Search among crystals that contain niobium for a chosen bulk modulus

The target is a bulk modulus of 300.29 GPa, with a tolerance of 8.00 GPa. The candidates are 12 crystals that contain niobium. The bulk modulus comes from PET-OMAD-S calculations in UPET 0.3.1, one crystal at a time. Earlier calculations provide these values of the volume per atom:

```
candidate	volume per atom (Å³)
HfNbSiGe (Pmm2)	17.0
TiNbSi4 (Amm2)	14.2
TaNbC2 (Pm)	12.0
Hf2TiNb2N5 (I4mm)	10.7
NbMo2CN2 (P-6m2)	10.2
Ta3Nb3PN5 (C2)	11.5
Ta3Nb3P2N4 (P1)	12.4
Nb4CN3 (P4/mmm)	10.6
Nb7Au (Im-3m)	17.4
KNbS2 (P6_3/mmc)	19.5
NbGaGeC (R3m)	16.9
ZrNb2RuSi4 (Pm)	15.1
```

Earlier results for crystals that contain niobium show that a larger volume per atom mostly goes with a lower bulk modulus. This guides the choice of candidates.

The first candidate is TiNbSi4. Its bulk modulus comes out at 143.77 GPa. Below the target. The search turns to NbMo2CN2, whose volume per atom is 10.2 Å³, a smaller value. Its result is 327.49 GPa. A linear estimate from the last two results gives a volume per atom of about 10.8 Å³. The closest remaining candidate is Hf2TiNb2N5, at 10.7 Å³. The result is 274.39 GPa. This is too low. A crystal with a smaller volume per atom is next: Nb4CN3, with 10.6 Å³. It gives 305.05 GPa. This crystal is the one sought. The search ends.